The task is to find the biaxial strain in the (001) plane at which ScAlGaInO6 (Cm) has a volume per atom of 12.318 Å³, within 0.030 Å³, using MACE-MPA-0 in MACE 0.3.16. Calculations are available only at the following settings: -1.5, -0.75, 0, +0.75 and +1.5 %.

The run at 0 % comes first and gives 12.184 Å³.

It is known that stretching a crystal usually gives it more volume. As the value is too low, the search moves to +1.5 % and obtains 12.446 Å³.

Drawing a straight line through the last two results puts the target near +0.77 %. At +0.75 %, the nearest setting, the value is 12.314 Å³.

That meets the target: at +0.75 % the value is 12.314 Å³, after three runs.